The search here runs through 9 crystals of space group R3m, looking for a maximum zone-centre phonon frequency without LO shift of 659.58 cm⁻¹ within 20.00 cm⁻¹. Each candidate is calculated in turn with MACE-MPA-0, using MACE 0.3.16. The table below lists the bulk modulus of each candidate, taken from earlier calculations.

\begin{tabular}{lr}
\hline
candidate & bulk modulus (GPa) \\
\hline
ZrHf4C4N & 279.8 \\
Al3GaIn3Sb7 & 45.2 \\
NbVPC & 183.8 \\
Zr2Ti2MoC5 & 256.3 \\
MgZnSe2 & 50.9 \\
BaHfS2 & 50.2 \\
YSc2Al2As5 & 79.7 \\
SiPb3 & 34.6 \\
LaLuBiP & 67.3 \\
\hline
\end{tabular}

Previous results offer a hint for crystals of space group R3m: where the bulk modulus is higher, the maximum zone-centre phonon frequency without LO shift is mostly higher too.

The search starts with Al3GaIn3Sb7, which gives 282.81 cm⁻¹. To bring the value up, a crystal with a higher bulk modulus is chosen: ZrHf4C4N, at 279.8 GPa. It gives 668.30 cm⁻¹. This crystal fits, and the search ends here.